It is to be determined at which biaxial strain in the (0001) plane the maximum zone-centre phonon frequency without LO shift of ScInCu2O4 (P-3m1) is 673.9 cm⁻¹, with a tolerance of 0.4 cm⁻¹. MACE-MPA-0 calculations in MACE are used for this. The runs are limited to -1, 0, +1 and +2 %, and no other settings can be calculated.

A first run was made at 0 %, giving 678.8 cm⁻¹. A second run at -1 % was needed, because the value was too high and one run alone gives no direction. It yielded 681.9 cm⁻¹. A linear estimate from the last two runs places the target near +1.6 %. The closest available setting is +2 %, where 673.9 cm⁻¹ was obtained. The result lies within the tolerance of the target, and no further runs are made. In total, three runs were required.